The task is to find, among 12 crystals of four elements, one with a transverse speed of sound of 2.90 km/s within 0.10 km/s. Each candidate is calculated in turn with PBEsol in VASP. Earlier calculations give the following values of volume per atom for the candidates.

| candidate | structure | volume per atom (Å³) |
|---|---|---|
| Y6AlGaC2 | Fm-3m | 22.42 |
| Al2In2Sb3As | Pmm2 | 30.13 |
| LiBePS4 | I-4 | 18.67 |
| Zn4SiGeO8 | P3m1 | 10.94 |
| Cd2Hg3Te4Se | Imm2 | 33.28 |
| In2CdSnP4 | I-42m | 25.25 |
| SrTi2SnO6 | P4/mmm | 11.86 |
| V2WCN2 | P3m1 | 9.12 |
| TiMoCN | P4/mmm | 9.78 |
| SrCa2BiN | P4/mmm | 24.52 |
| Na3CaYTe4 | P-43m | 37.42 |
| K2Mg2SbP | P4mm | 27.88 |

To choose the next candidate, use the trend seen earlier for crystals of four elements: those with a larger volume per atom mostly have a lower transverse speed of sound. Starting with Cd2Hg3Te4Se, the result is 1.40 km/s. Too low. Next is Y6AlGaC2, chosen for its smaller volume per atom of 22.42 Å³, and it gives 3.70 km/s. By a linear estimate from the last two results, the target lies at a volume per atom near 26.20 Å³. Closest among the rest is In2CdSnP4, at 25.25 Å³, which gives 2.55 km/s. Next comes SrCa2BiN, whose volume per atom of 24.52 Å³ is nearest to 24.39 Å³, where a straight line through the last two results reaches the target. It gives 2.94 km/s. Since this result meets the target within the tolerance, this crystal is the answer.